The aim is to find the biaxial strain in the (11-20) plane at which the in-plane stress of ZrRuC (P-62m) reaches -10.362 GPa, within 1.000 GPa. Calculations with PBE in Quantum ESPRESSO are used to answer this. Only the settings -2.4, -1.2, +1.2 and +2.4 % were available for the runs.

At +1.2 %, the first calculation gives a value of 5.264 GPa.

At this point the result is too high. It is known that more stretching needs more tensile stress. This points the search toward -1.2 %, where the value is -5.517 GPa.

A linear estimate from the last two results places the target near -2.3 %, so the next run is at -2.4 %, the closest available setting. It yields -11.020 GPa.

This meets the target of -10.362 GPa within the tolerance, so the search stops after three runs.